# Search over biaxial strain in the (0001) plane for a target band gap in MoSe2 (P6_3/mmc)

At which biaxial strain in the (0001) plane does the band gap of MoSe2 (P6_3/mmc) come to 0.850 eV, within 0.020 eV? Calculations with PW91 in SIESTA 5.4.2 are used to answer this. The crystal structures had been relaxed with PBE+D3(BJ) before these calculations. The available settings were limited to -3, -1.5, 0, +1.5 and +3 %.

At 0 %, the first run yields 0.784 eV. This is too low, and one run does not show which way to go, so a second run is made at +3 %. It gives 0.574 eV.

A straight line through the last two runs reaches the target at about -0.9 %. The nearest available setting is -1.5 %, which gives 0.836 eV. Here the target of 0.850 eV is met within the tolerance, after three runs in total.